The aim is to find, among 12 crystals of space group P-62m that contain silicon, a crystal whose density of states near the Fermi level is 0.24 states/eV per atom within 0.01 states/eV per atom. Each candidate is calculated in turn with HSE06 in the unnamed code.

Earlier calculations give the mean nearest-neighbour distance of each candidate, as listed below.

```
candidate    mean nearest-neighbour distance (Å)
Ti3Nb3SiGe2                                2.587
Cu2Si                                      2.496
Pd2Si                                      2.461
HfTiSi                                     2.642
Pt2Si                                      2.416
Zr3Ti3SiGe2                                2.670
ZrTiSi                                     2.658
Ti3Ta3SiGe2                                2.581
Ta6Si2Ge                                   2.627
TaMoSi                                     2.549
NbMoSi                                     2.551
TiTaSi                                     2.562
```

Among crystals of space group P-62m that contain silicon, a larger mean nearest-neighbour distance mostly goes with a higher density of states near the Fermi level, according to earlier results. The choice of candidate follows this.

Calculated first, TiTaSi gives a density of states near the Fermi level of 0.41 states/eV per atom. Too high, so the search moves to a smaller mean nearest-neighbour distance. Pd2Si, at 2.461 Å, gives 0.16 states/eV per atom. The last two results, joined by a straight line, suggest a mean nearest-neighbour distance of about 2.493 Å. Among the remaining crystals, Cu2Si at 2.496 Å is closest. It gives 0.17 states/eV per atom. The value falls short, so the next candidate has a larger mean nearest-neighbour distance: TaMoSi (2.549 Å), giving 0.24 states/eV per atom. This crystal meets the target within the tolerance, which ends the search.